Objective: an electron affinity of 3.719 eV ± 0.060 eV among 10 films that contain tellurium. Method: PBE in GPAW 26.7.0, one candidate per run. Structures used here come from an earlier relaxation with PBEsol. Earlier calculations give the following values of band gap for the candidates.

| candidate | crystal structure | film | band gap (eV) |
|---|---|---|---|
| Cd3TeSe2(11-20) | P3m1 | 6.6 Å | 1.54 |
| Cd2HgTe2Se(11-20) | P3m1 | 6.7 Å | 1.26 |
| GeSnTe2(010) | Cm | 6.4 Å | 0.41 |
| ZnCdTeSe(11-20) | P3m1 | 4.3 Å | 2.63 |
| PbTe(110) | rock salt | 18.2 Å | 0.75 |
| HgTe(110) | zinc blende | 13.8 Å | 0.36 |
| MgZnHgTe3(100) | Imm2 | 8.9 Å | 1.40 |
| MgZn2Te3(11-20) | P3m1 | 4.4 Å | 2.72 |
| TeSe2(10-11) | – | 10 Å, Se at the surface | 0.24 |
| Mg2HgTe2Se(100) | Imm2 | 6.7 Å | 1.64 |

For films that contain tellurium, earlier results link a larger band gap to a mostly smaller electron affinity. The next candidate is chosen on that basis.

1. Starting with ZnCdTeSe(11-20), the calculated electron affinity is 3.047 eV.
2. This is too low, so a crystal with a smaller band gap is next: Cd3TeSe2(11-20), with 1.54 eV. It gives 3.913 eV.
3. Linear estimate from the last two points: band gap about 1.78 eV. The closest remaining candidate is Mg2HgTe2Se(100), at 1.64 eV, which yields 3.745 eV.

This crystal meets the target, and no further candidates need to be checked.